At which biaxial strain in the (100) plane does the density of KNbO3 (Amm2) come to 4.66 g/cm³, within 0.01 g/cm³? Calculations with PBEsol in ABINIT answer this. Runs are available only at the following settings: -1, 0, +1 and +2 %.

A first calculation at +1 % returns 4.59 g/cm³. Stretching a crystal usually lowers its density. With the value too low, this points to 0 % as the next setting. Result: 4.65 g/cm³. The target of 4.66 g/cm³ is met within tolerance, and the search stops here.